**Setting the band gap of NaMgAs (P4/nmm) through the strain along [001] under uniaxial stress**

The task is set for NaMgAs (P4/nmm). At which strain along [001] under uniaxial stress does its band gap come to 0.729 eV, within 0.006 eV? Calculations with LDA+SOC in GPAW 26.7.0 are used to answer this. Before these calculations, the structures had been relaxed with PBE. Calculations can be carried out at -1.5, -0.75, 0, +0.75 and +1.5 %, and at no other settings.

The starting point is 0 %. There, 0.705 eV is found. This is too low. From one run, the direction is not known. So a second run is made at +1.5 %. It gives 0.647 eV. By a linear estimate, about -0.62 % is needed. This is rounded to -0.75 %. There, 0.733 eV is obtained. This is within the tolerance, and the search ends.